This section determines, by calculation with PBEsol in VASP 6.6.1, the biaxial strain in the (100) plane that gives ZnAlRe2Mo2 (Cm) a density of 12.271 g/cm³ to within 0.030 g/cm³. At settings other than 0, +1.2, +2.4 and +3.6 %, no runs could be done.

A first run is made at 0 %. It gives 12.457 g/cm³. The current result is too high, and stretching a crystal usually lowers its density. This fixes the side on which the next setting is chosen. At +2.4 % the calculation gives 12.209 g/cm³. The target falls between the values obtained at 0 % and at +2.4 %. At +1.2 %, an intermediate setting, the result is 12.336 g/cm³. Of the two neighbouring settings +1.2 % and +2.4 %, whose results bracket the target of 12.271 g/cm³, neither lies within the tolerance. The best available value is 12.209 g/cm³, obtained at +2.4 %. A linear interpolation places the target at about +1.8 %.

The runs are summarized below in the order in which they were performed.

| strain (%) | density (g/cm³) |
|---|---|
| 0 | 12.457 |
| 2.4 | 12.209 |
| 1.2 | 12.336 |